## Looking through films with (0001) faces for a set value of electron affinity

This search goes through 8 films with (0001) faces one at a time, calculating the electron affinity with revTPSS in VASP 6.6.1, until one reaches 4.417 eV within 0.050 eV. The geometries used here come from an earlier relaxation with PBEsol.

The band gap of each candidate is known from earlier calculations:

```
candidate         crystal structure                    film  band gap (eV)
Si3N4(0001)                       –   7 Å, N at the surface           2.07
SrCd2As2(0001)                P-3m1                   7.3 Å           0.46
GeO2(0001)                   P3_121                   9.5 Å           3.81
Na3Sb(0001)                P6_3/mmc                  14.2 Å           0.74
Si15Sb2N18(0001)                  –  7 Å, Sb at the surface           1.61
SiO2(0001)                        –   9 Å, O at the surface           3.97
MgSnO3(0001)                    R-3                  18.8 Å           3.00
Si5Se2O8(0001)                    –  9 Å, Se at the surface           2.68
```

Earlier results for films with (0001) faces show that those with a larger band gap mostly have a larger electron affinity, which guides the choice here. First up is Si15Sb2N18(0001), which gives 3.658 eV. Too low. Moving to a larger band gap, we try MgSnO3(0001) (3.00 eV), which gives 3.146 eV. The rule of thumb fails for MgSnO3(0001), whose result is further off than before. So more than band gap is at work here. Carrying on. Since that is too low, SiO2(0001) is run next for its larger band gap (3.97 eV). It gives 4.450 eV. That is the one. Three runs in all.